Matching a required electron affinity within a set of films with (100) faces that contain oxygen

Which of 10 films with (100) faces that contain oxygen reaches an electron affinity of 4.916 eV within 0.100 eV? I address this with SCAN calculations in VASP 6.6.1, one candidate after another. For the crystal structures, I relied on a prior relaxation performed with r2SCAN. I start from the band gap values of the candidates, known from earlier calculations and collected in the following table.

```
candidate,crystal structure,film,band gap (eV)
K2HBrO(100),P2_1/m,19.0 Å,3.973
ZrSiGe2O8(100),Cmmm,9.3 Å,1.407
ZrHfTi2O8(100),Imm2,10.1 Å,2.030
HfO2(100),Pca2_1,10.4 Å,4.588
CO2(100),P4_12_12,8.1 Å,5.347
Sr2TaGaO6(100),I4/m,11.1 Å,3.691
SiGeO4(100),Cmmm,15.2 Å,3.456
Sr2TiSnO6(100),I4/m,11.2 Å,3.067
LiGaO2(100),Pna2_1,8.1 Å,2.348
MgTaNbO6(100),P-42_1m,9.5 Å,3.216
```

In earlier results for films with (100) faces that contain oxygen, candidates with a larger band gap mostly showed a smaller electron affinity. I choose the next candidate accordingly.

MgTaNbO6(100) is calculated first and gives 5.091 eV. With the result above the target, I move to SiGeO4(100), whose band gap of 3.456 eV is larger. The calculation gives 4.908 eV. The value agrees with 4.916 eV within the tolerance, so this crystal is the answer to the search.